The volume per atom of Mg3Al2N4 (C2/c) should come to 11.22 Å³, within 0.01 Å³. The question is which strain along [100] under uniaxial stress achieves this. Runs with PBE in the unnamed plane-wave code are used to find out. Settings are fixed in advance. They are -1.2, 0, +1.2 and +2.4 %, and runs are possible at these only.

At 0 %, the first calculation gives 11.09 Å³.

So far the result is too low. Since stretching a crystal usually gives it more volume, the search moves to +2.4 %. That run gives 11.22 Å³. The target is met. The search ends here, after two runs.